**Minimum direct gap of Al2SeS (P-6m2) as a function of pressure**

The aim here is to find the pressure at which Al2SeS (P-6m2) has a minimum direct gap of 2.12 eV, within 0.01 eV. The minimum direct gap was calculated with LDA in GPAW. Runs could be performed only at 0, 1, 2 and 4 GPa.

We started at 1 GPa, which gives 2.18 eV. The value is above the target. Since one run alone cannot tell us which way to go, we tried 2 GPa next and obtained 2.16 eV.

Fitting a straight line to the last two points gives an estimate of about 4.0 GPa. The next run is at the nearest available setting, 4 GPa, and gives 2.12 eV. The result falls within the tolerance, which completes the search after three runs.